## A target minimum direct gap among crystals that contain germanium

The task is to find, among 13 crystals that contain germanium, a crystal with a minimum direct gap of 1.6 eV, to within 0.1 eV, calculating one candidate at a time with PBEsol in SIESTA. The crystal structures were relaxed beforehand with rev-vdW-DF2, and these calculations start from those structures.

To guide the choice, this is the mean atomic mass of every candidate, already known:

```
candidate   structure  mean atomic mass (u)
LaGe2SbTe5       P3m1                   116
YGeSb3Te7        P3m1                   118
ScGeSb3Te7       P3m1                   115
YGe2SbTe5        P3m1                   110
GeBiSb3Te7       P3m1                   128
GeBi4Te7        P-3m1                   150
Ge4TeSe2S          Pm                    76
Sc2Ge2Te5       P-3m1                    97
GeSnS3         P2_1/c                    58
GeSnSe2        P2_1/m                    87
MgGeO2           P4mm                    32
GaGe2SbS5        P3m1                    55
GeSb2Se4          R3m                    90
```

We lean on earlier results for crystals that contain germanium here, which show that those with a higher mean atomic mass mostly have a smaller minimum direct gap.

We start with Ge4TeSe2S, and its minimum direct gap comes out as 0.7 eV. The value is too low. The next choice is therefore MgGeO2, which has a lower mean atomic mass of 32 u, and its result is 1.5 eV. That settles it: this crystal is the one we were looking for.